A crystal with a transverse speed of sound of 2.06 km/s, to within 0.09 km/s, is to be found among 13 crystals that contain barium. Each candidate is calculated in turn with PBEsol in VASP. Values of the volume per atom from earlier calculations are given below for all candidates.

| candidate | structure | volume per atom (Å³) |
|---|---|---|
| Ba4Te3S | Pm-3m | 39.596 |
| BaClF | P4/nmm | 22.479 |
| BaSrNb2O6 | Fm-3m | 13.242 |
| BaSeS | Cc | 30.593 |
| BaSr2Al3Ge3H3 | R3 | 19.418 |
| BaNaNb2O6 | P4/mmm | 12.912 |
| Ba2ZrTaO6 | Fm-3m | 14.157 |
| BaCuSF | P4/nmm | 18.236 |
| BaPdAs | P-6m2 | 25.258 |
| BaSr2Hg3 | P-3m1 | 31.552 |
| BaAuP | P6_3/mmc | 24.761 |
| Ba2HfTiO6 | P4/mmm | 13.485 |
| BaCu2O2 | I4_1/amd | 16.302 |

For crystals that contain barium, earlier results indicate that the transverse speed of sound mostly falls as the volume per atom rises. Candidates were therefore chosen on this basis. First, BaSr2Hg3 is calculated, giving a transverse speed of sound of 1.44 km/s. A crystal with a smaller volume per atom is required, as the last value is too low. BaAuP, whose volume per atom is 24.761 Å³, yields 2.12 km/s. The target of 2.06 km/s is matched within the tolerance by this crystal, and the search was closed after two runs.